**Finding the isotropic strain at which WC (P-6m2) reaches a target pressure**

Calculations with PBEsol in the unnamed code were used to determine the isotropic strain at which WC (P-6m2) attains a pressure of −32 GPa, within 4 GPa. Only the settings -5.57, -2.92, +1.07, +2.21 and +3.26 % are accessible in the present set of runs.

At −5.57 %, the initial calculation yields 101 GPa.

At this stage the result was too high. It is known that compressing the lattice raises the pressure, so +1.07 % was chosen next, giving −12 GPa.

A straight line through the last two runs reaches the target at about +2.2 %. The nearest available setting, +2.21 %, gives −23 GPa.

Linear estimation from the last two results places the target near +3.1 %, so we ran +3.26 %, which yields −32 GPa.

This lies within the tolerance, and the search for −32 GPa ended after four runs.